The question is at which pressure the minimum direct gap of Ba2LaTaO6 (R-3) reaches 3.86 eV, within 0.01 eV. This is answered by calculations with PBE in SIESTA. Only a fixed set of settings can be used for the runs, namely 0, 4, 8 and 16 GPa.

Starting at 0 GPa, the result is 3.68 eV.

The first run was made at an extreme of the available settings, and its result was too low. Only settings on one side therefore remain, so 4 GPa was tried next. This gave 3.77 eV.

A straight line through the last two runs reaches the target at about 8.0 GPa. The nearest available setting is 8 GPa, which gives 3.86 eV.

The result is close enough to the target of 3.86 eV, and three runs were needed in total.